## Which biaxial strain in the (100) plane brings the in-plane stress of Si7Ge (Amm2) to a set value?

We look for the biaxial strain in the (100) plane that brings the in-plane stress of Si7Ge (Amm2) to -1.44 GPa, with a tolerance of 0.20 GPa. Each run uses PBEsol in VASP. You can run the calculation only at -1, -0.5, +0.5 and +1 %.

A first calculation at -0.5 % gives -1.06 GPa. So far the result is too high. We know that more stretching needs more tensile stress. This tells us which side to search, and the next run uses -1 %, which gives -2.09 GPa. No setting reaches the target of -1.44 GPa. The neighbouring settings -1 % and -0.5 % give results on either side of it, but neither lies within the tolerance. The closer one is -0.5 %, with -1.06 GPa. A straight line between the two results crosses the target at about -0.68 %.